The aim is to determine the strain along [001] under uniaxial stress at which the density of BaTiO3 (cubic perovskite) reaches 5.900 g/cm³ to within 0.004 g/cm³. The question is addressed through calculations with PBE in Quantum ESPRESSO 7.5. Runs were possible at -1, 0, +1 and +2 % only, and the discussion below is confined to these settings.

Beginning at 0 %, the first run returns 5.930 g/cm³. At +1 %, the calculation gives 5.901 g/cm³. This setting was selected because the preceding value was too high and because stretching a crystal usually lowers its density. With this result, the target of 5.900 g/cm³ is met within the tolerance, and the search concludes after two runs.